### Searching crystals of four elements for a target mean nearest-neighbour distance

Which of 10 crystals of four elements has a mean nearest-neighbour distance of 2.39 Å, within 0.01 Å? The mean nearest-neighbour distance is determined for one candidate at a time with SevenNet using SevenNet-l3i5. The table below gives the mean atomic mass of each candidate, which is known beforehand.

| candidate | structure | mean atomic mass (u) |
|---|---|---|
| Ti3Nb3Si2C4 | P3m1 | 43.88 |
| Co3PtSi3Ge | R3 | 66.10 |
| V2PbP4O14 | P-1 | 31.28 |
| LiAlFe4Se8 | F-43m | 63.51 |
| FeCoNiSi6 | Imm2 | 38.00 |
| Ga4TeSeO4 | Cmmm | 54.95 |
| GaCuHg2S4 | Ama2 | 82.84 |
| VNi2PdGe2 | P4mm | 70.00 |
| Hf2TiNbO8 | Cmm2 | 52.15 |
| HfTiPb2O6 | P4mm | 73.68 |

Among crystals of four elements, earlier results indicate that a higher mean atomic mass mostly goes together with a larger mean nearest-neighbour distance, which served as a guide in selecting the next candidate.

V2PbP4O14 is taken as the first candidate and yields 1.63 Å. As the result falls short of the target, the search turns to a crystal with a higher mean atomic mass, namely GaCuHg2S4 (82.84 u), and obtains 2.39 Å. The crystal thus satisfies the requirement, and the search concluded after two runs.